## Searching among crystals that contain hafnium for a chosen Young's modulus

We go through 8 crystals that contain hafnium one at a time, computing the Young's modulus with PET-MAD-S 1.6 in UPET, until one lands within 8.00 GPa of 122.84 GPa. Earlier calculations supply the formation energy of the candidates. They appear in the following table.

| candidate | structure | formation energy (eV/atom) |
|---|---|---|
| ZrHf4CN4 | R3m | -1.798 |
| Ca3Hf3Si2C2 | P-4m2 | -0.275 |
| HfTiSiC | Pmc2_1 | -0.438 |
| HfTiVN3 | P-3m1 | -1.696 |
| HfTiN2 | P-6m2 | -1.889 |
| Hf2TaCN2 | Pm | -1.491 |
| ZrHf2TiN4 | I-4m2 | -1.931 |
| MgHfZn4 | Pmma | -0.233 |

For crystals that contain hafnium, earlier results link a higher formation energy to a lower Young's modulus in most cases. That guides which candidate comes next.

Starting candidate ZrHf2TiN4. Result: 336.63 GPa.

Since the value is too high, we try HfTiSiC, which has a higher formation energy (-0.438 eV/atom). Result: 287.59 GPa.

Too high. We pick MgHfZn4 with a higher formation energy of -0.233 eV/atom and obtain 123.19 GPa.

This crystal is the one the search looks for, so it stops here.